For Ti2NbMoN4 (P4/mmm), which pressure gives a mean nearest-neighbour distance of 2.1147 Å, within 0.0007 Å? I find out by running PBEsol calculations in VASP. For this exercise, runs are possible at 0, 2, 4, 6 and 8 GPa only.

I start at 6 GPa and get 2.1034 Å. The value so far is too low. Since pressure usually brings the atoms closer together, I know which side to search on, and I try 4 GPa next. It gives 2.1071 Å.

Drawing a straight line through the last two results, I expect the target near -0.1 GPa. I run the closest available setting, 0 GPa, and get 2.1145 Å. That is within the tolerance, which ends the search.